# Searching crystals that contain aluminium for a chosen minimum direct gap

We look for the crystal among 13 crystals that contain aluminium whose minimum direct gap is 3.001 eV, within 0.100 eV, and calculate the minimum direct gap of one candidate at a time with PBE in FLEUR. The structures we use had previously been relaxed with a different method, r2SCAN. The following table gives the known mean atomic mass of all candidates.

<table>
<tr><th>candidate</th><th>mean atomic mass (u)</th></tr>
<tr><td>AlIn2SbP2 (Imm2)</td><td>73</td></tr>
<tr><td>GaAlAs2 (P3m1)</td><td>62</td></tr>
<tr><td>AlGaBN3 (P3m1)</td><td>25</td></tr>
<tr><td>YSc2AlN4 (R3m)</td><td>33</td></tr>
<tr><td>ScAl2InN4 (P4/mmm)</td><td>34</td></tr>
<tr><td>AlIn2SbP2 (I-4m2)</td><td>73</td></tr>
<tr><td>SrTiAl2O6 (R32)</td><td>29</td></tr>
<tr><td>SrTiAl2O6 (I-42m)</td><td>29</td></tr>
<tr><td>AlAs (wurtzite)</td><td>51</td></tr>
<tr><td>GaAlSb2 (P-4m2)</td><td>85</td></tr>
<tr><td>ZrAl2PbO6 (I-42m)</td><td>45</td></tr>
<tr><td>Al2O3 (R-3c)</td><td>20</td></tr>
<tr><td>CaHfAl2O6 (R32)</td><td>37</td></tr>
</table>

The choice follows a trend from earlier results for crystals that contain aluminium: those with a higher mean atomic mass mostly have a smaller minimum direct gap.

For the first candidate, GaAlAs2, the calculation gives 0.991 eV.

Too low, so we pick a crystal with a lower mean atomic mass. The choice is CaHfAl2O6, at 37 u, which gives 4.027 eV.

A straight line through the last two results puts the target at a mean atomic mass of about 45 u. Of the candidates left, ZrAl2PbO6 comes nearest with 45 u, and it gives 2.845 eV.

The search finds no crystal that meets the target. Its rule and the data collected so far limit the mean atomic mass of the wanted crystal to the range from 37 u to 45 u, but the list of untried candidates contains none in that range. ZrAl2PbO6 gives the nearest value, 2.845 eV.